**Finding the biaxial strain in the (001) plane that gives Sr2HfTiO6 (Pmm2) a chosen band gap**

Runs in VASP with r2SCAN are used to find the biaxial strain in the (001) plane at which the band gap of Sr2HfTiO6 (Pmm2) comes to 2.376 eV, to within 0.040 eV. The available settings are -3, -1.5, 0, +1.5 and +3 %, and no others.

At 0 %, the first calculation gives 2.686 eV. Too high. The direction is not yet known, so a second run is made at −3 %. It gives 3.146 eV. The last two runs, joined by a straight line, point to about +2.0 %. The run is made at +1.5 %, the nearest setting, and gives 2.539 eV. A straight line through the last two runs reaches the target at about +2.7 %. The nearest available setting, +3 %, gives 2.382 eV. That is within the tolerance, so the search ends here.